At which thickness of a film with (0001) faces does the density of states near the Fermi level of NbSi2 (P6_422) reach 0.68 states/eV per atom, within 0.01 states/eV per atom? Calculations with PBE in CP2K answer this. We can compute results at 6.6, 8.8, 11 and 13.2 Å, and at no other setting.

First, a run at 8.8 Å. It gives 0.80 states/eV per atom. This lies above the target. To learn which way to go, a second run follows at 11 Å. It yields 0.79 states/eV per atom. The step helped but was too small. Going on to 13.2 Å gives 0.68 states/eV per atom. This is within the tolerance, and the search ends.